### HfTeSe (C2/m): pressure required for a target density

Question: at which pressure does the density of HfTeSe (C2/m) reach 8.785 g/cm³, within 0.060 g/cm³? Answered by calculations with SCAN+rVV10 in VASP 6.6.1. The calculations can be done at 0, 2, 4 and 6 GPa and at no other settings.

Starting at 0 GPa, the result is 7.585 g/cm³.

So far the value is too low. The next run uses 4 GPa, chosen because pressure raises the density. It gives 8.450 g/cm³.

A linear estimate gives about 5.5 GPa. Run at 6 GPa, nearest possible: 8.767 g/cm³.

The target was 8.785 g/cm³, and this result is within tolerance. Done.

All runs described above are listed below in the order they were made.

```
pressure (GPa)  density (g/cm³)
0                         7.585
4                         8.450
6                         8.767
```